**Target maximum gap near the Fermi level in point defects in crystals that contain silicon: candidate search**

Which of 11 point defects in crystals that contain silicon has a maximum gap near the Fermi level of 4.97 eV, within 0.20 eV? The maximum gap near the Fermi level is calculated with PBE in VASP 6.6.1 for one candidate at a time.

Earlier calculations give the following values of distance to the site's neighbours for the candidates.

```
candidate	crystal structure	defect	mean distance to neighbours (Å)
SiSeS	–	Bi-doped, sheet, cell of 36 atoms	2.86
HfSi3O8	P2/m	12.5% N	2.00
Si2SnC3	P3m1	Ga-doped, cell of 24 atoms	2.02
SiGe3O8	P2	Sb-doped, cell of 24 atoms	2.08
ZrSiC2	P6_3mc	Bi-doped, cell of 32 atoms	2.27
Si2GeN4	I-42d	O-doped, cell of 28 atoms	1.92
NaLiSi2Ge2N6	Cm	16.7% C	1.88
MgSiO3	R32	Al-doped, cell of 40 atoms	1.93
SiO2	P4_12_12	Ga-doped, cell of 24 atoms	1.83
Si3SnO8	C2/m	12.5% N	1.91
ZrSi2Ge3N8	Imm2	Sn-doped, cell of 28 atoms	2.14
```

Earlier results for point defects in crystals that contain silicon show that those with a larger distance to the site's neighbours mostly have a smaller maximum gap near the Fermi level. This guides the choice of candidates. The search begins with Sn-doped ZrSi2Ge3N8, which gives 1.52 eV. Below target. NaLiSi2Ge2N6 with 16.7% C, whose distance to the site's neighbours is smaller at 1.88 Å, gives 2.33 eV. That is too low. Next comes a crystal with a smaller distance to the site's neighbours: Ga-doped SiO2, at 1.83 Å. It gives 5.09 eV. This crystal is the one sought. Search complete.